At which biaxial strain in its plane does the mean nearest-neighbour distance of NbSeS (single layer) reach 2.508 Å, within 0.001 Å? I answer this question with calculations using PET-OMAD-S in UPET. Calculations are available only at the following settings: -1, -0.5, 0, +0.5 and +1 %.

At 0 %, the starting point, the result is 2.502 Å.
The value so far is too low. Since stretching a crystal usually moves its atoms apart, I move to +1 %, which gives 2.509 Å.
With this result inside the tolerance, no further runs are needed. The search took two runs.
An interpolation between the runs puts the setting for exactly 2.508 Å at roughly +0.857 %.